# Sn (I4_1/amd) and its basal-plane Drude plasma energy: a scan of pressure

The basal-plane Drude plasma energy of Sn (I4_1/amd) is calculated at several values of pressure with PBEsol in VASP, until it reaches 9.46 eV to within 0.01 eV. Results can only be obtained for 0, 1, 2 and 3 GPa.

The search begins at 1 GPa, which gives 9.54 eV. The value is above the target. One run alone does not indicate the direction, so a second is made at 3 GPa, giving 9.67 eV. A straight line through the last two runs reaches the target at about −0.2 GPa. The nearest available setting is 0 GPa, which gives 9.46 eV. As this is within the tolerance around the target, the search ends.